### Matching a required band gap within crystals of space group P1

We calculate the band gap of 12 crystals of space group P1 one by one with r2SCAN+rVV10 in VASP until one lands within 0.02 eV of 0.75 eV.

We already know the volume per atom of each candidate from earlier calculations, listed here.

```
candidate     volume per atom (Å³)
Ge4Sn4Se7S                    25.2
Re2Cl5O4                      21.3
Sn8Se7S                       26.9
Re2S4Cl5                      25.8
W3Te4S2                       23.8
Sn4SeS3                       25.4
Re2Se4Cl5                     27.2
Ge2SeS                        22.4
Ge4Sn4SeS7                    23.2
Ge5Sn3Se8                     25.1
K8TiPbO8                      19.6
Sn3Sb6Te7Se5                  30.5
```

Among crystals of space group P1, those with a larger volume per atom mostly have a smaller band gap, according to earlier results. We use this to choose the next candidate.

The search begins with W3Te4S2. Its band gap comes out at 0.98 eV. To bring the value down, we pick a crystal with a larger volume per atom, Sn4SeS3 at 25.4 Å³. It gives 0.99 eV. Against expectation, Sn4SeS3 shifts the result away from the target. We conclude that volume per atom alone does not control it and continue. To bring the value down, we pick a crystal with a larger volume per atom, Sn8Se7S at 26.9 Å³. It gives 0.76 eV. That value meets the target, which identifies this crystal and ends the search.